### Adjusting strain along [100] under uniaxial stress to set the volume per atom of Al3Co (P4/mmm)

Objective: find the strain along [100] under uniaxial stress at which the volume per atom of Al3Co (P4/mmm) reaches 14.40 Å³ within 0.01 Å³. Each run is a PET-OMat-S calculation in UPET 0.3.1. Runs are available only at the following settings: -1.2, 0, +1.2 and +2.4 %.

Run 1, at 0 %: 14.23 Å³.

The current result is too low. It is known that stretching a crystal usually gives it more volume. Accordingly, +1.2 % is chosen next. Result: 14.32 Å³.

A straight line through the two most recent results crosses the target at approximately +2.3 %. Calculated at +2.4 %: 14.39 Å³.

The tolerance is met. No further runs are made.